**Reaching a target uniaxial stress in HfOsSi (P-62m) through the strain along [11-20] under uniaxial stress**

The question is at which strain along [11-20] under uniaxial stress the uniaxial stress of HfOsSi (P-62m) reaches 3.29 GPa, within 0.80 GPa. I answered it with r2SCAN calculations in the unnamed plane-wave code. Runs are restricted to the following settings: -2.4, -1.2, +1.2 and +2.4 %.

Starting at -2.4 %, the result is -8.03 GPa. So far the value is too low. The next setting follows from the fact that more stretching needs more tensile stress, which points to +1.2 %. Its result is 3.80 GPa. That is within the tolerance, so the search stops here. The runs, interpolated, place exactly 3.29 GPa at around +1.04 %.